In this protocol the elastic constant C33 of 12 crystals of space group P3m1 is calculated one crystal after the other with PET-OMat-S in UPET 0.3.1 until one of them reaches 120.52 GPa within 10.00 GPa.

Earlier calculations provide the volume per atom for every candidate, and these values are collected in the table below.

```
candidate  volume per atom (Å³)
CaZn3SeS3                23.574
Co6Ni5Rh                 11.187
CuAuBiSb                 23.124
TaGeC2                   13.290
TaNbWC3                  11.048
SrGeP2                   29.013
Ga2InP3                  22.696
Al6AsN5                  12.548
VCoRuSi6                 14.363
Cd2HgTe2S                32.974
Co2AgIr                  13.664
Zn2AsI                   24.654
```

Among crystals of space group P3m1, a larger volume per atom has in earlier results mostly gone together with a lower elastic constant C33. The search uses this to decide which candidate to try.

As the first candidate we take Co2AgIr. Its elastic constant C33 comes out at 272.01 GPa. This is too high, so the next candidate should have a larger volume per atom. We choose Ga2InP3, whose volume per atom is 22.696 Å³, and obtain 145.44 GPa. By a straight line through the last two results, the target lies near a volume per atom of 24.474 Å³. Zn2AsI comes closest among the rest (24.654 Å³) and gives 90.08 GPa. The straight line through the last two results hits the target near 23.577 Å³ in volume per atom. Of the crystals left, CaZn3SeS3 is nearest, with 23.574 Å³. It comes out at 108.67 GPa. This is too low, so the next candidate should have a smaller volume per atom. We choose CuAuBiSb, whose volume per atom is 23.124 Å³, and obtain 117.13 GPa. The crystal therefore matches the target within the tolerance and is the one the search was looking for.